**A wanted formation energy among crystals that contain rhenium: search notes**

Aim: find which of 11 crystals that contain rhenium reaches a formation energy of -0.3375 eV/atom, give or take 0.0200 eV/atom. Method PBE+D3(BJ), program VASP, one crystal at a time. Table of volume per atom for the candidates, taken from earlier calculations:

```
candidate    structure  volume per atom (Å³)
TiReMo2S8         P3m1                  17.4
ReWTe2S2          P3m1                  20.1
Re2Mo2Te5S3         Pm                  21.9
ReMo3Se3S5        P3m1                  18.2
ReSeS             P3m1                  17.9
Nb2Re2Se5S3       P3m1                  19.4
ReWSe4              Cm                  19.7
ReMo3S8             Pm                  17.1
Ta2Re2SeS7        P3m1                  18.2
Re2Mo2SeS7        P3m1                  17.3
Re2W2Se3S5        P3m1                  17.9
```

I go by a trend from earlier results for crystals that contain rhenium: the ones with a larger volume per atom mostly also have a higher formation energy.

I begin with ReWTe2S2 and get -0.2695 eV/atom. The result is too high. Next is Nb2Re2Se5S3, with a volume per atom of 19.4 Å³, which is smaller. It gives -0.5769 eV/atom. Taking the last two results as a straight line, the target lies at a volume per atom near 19.9 Å³, so I calculate ReWSe4 (19.7 Å³) next: -0.3329 eV/atom. This is the crystal I was looking for, and the search ends after three runs.